# Screening of crystals of space group R3m for a chosen maximum zone-centre phonon frequency without LO shift

This section looks among 12 crystals of space group R3m for one whose maximum zone-centre phonon frequency without LO shift lies within 9 cm⁻¹ of 185 cm⁻¹. Each candidate was calculated in turn with SevenNet-0+D3(BJ) in SevenNet.

The following table gives the known mean atomic mass for every candidate.

```
candidate,mean atomic mass (u)
GaIn4P5,68.39
Al2GaIn4P7,57.13
In2Sb2Te5Se,119.01
Mg2Zn5Te6S,83.80
Sb2As2Te5Se,111.03
BiSbTe2Se,132.98
ZnAlAsSe,61.56
InSbTe2S,104.77
SiPbAs2,96.28
InSe,96.90
BiSbTeSe2,123.26
Ga2TeSe,86.50
```

For crystals of space group R3m, earlier results indicate that the maximum zone-centre phonon frequency without LO shift is mostly lower where the mean atomic mass is higher. I chose the candidates accordingly.

A first calculation for In2Sb2Te5Se gave 174 cm⁻¹.

As the result was below the target, the next candidate needed a lower mean atomic mass. Sb2As2Te5Se, with 111.03 u, gave 189 cm⁻¹.

With this result inside the tolerance, this crystal is the one sought, found after two runs.